Finding which of the 14 crystals that contain carbon has a maximum zone-centre phonon frequency without LO shift of 387.11 cm⁻¹, within 20.00 cm⁻¹, meant calculating the candidates one after the other, which I did with PBEsol in VASP.

The following table gives the mean nearest-neighbour distance of all the candidates, as found in earlier calculations.

| candidate | structure | mean nearest-neighbour distance (Å) |
|---|---|---|
| TiNbC | P3m1 | 2.13 |
| SrZrCO | P3m1 | 2.15 |
| TiC2O6 | C2 | 1.42 |
| Sb4C3 | R-3m | 2.25 |
| Ca3CS | Pm-3m | 2.63 |
| Ta2CN | P4/mmm | 2.20 |
| Al2CS | I-42d | 2.06 |
| TiNb2CN2 | I4/mmm | 2.12 |
| TiNbC2 | P4/mmm | 2.19 |
| Hf4CN | Cmmm | 2.23 |
| SiCO4 | Cmmm | 1.63 |
| AlC2N | Pmm2 | 1.66 |
| NbMo2CN2 | P-6m2 | 2.18 |
| Si3GeC4 | Pmm2 | 1.89 |

The choice was guided by earlier results for crystals that contain carbon, where those with a larger mean nearest-neighbour distance mostly have a lower maximum zone-centre phonon frequency without LO shift.

The first candidate was TiNb2CN2, with a maximum zone-centre phonon frequency without LO shift of 721.42 cm⁻¹. That is too high, so next I took a crystal with a larger mean nearest-neighbour distance: Ca3CS, whose mean nearest-neighbour distance is 2.63 Å. It gave 399.80 cm⁻¹. That makes this crystal the one being looked for, and the search stops here.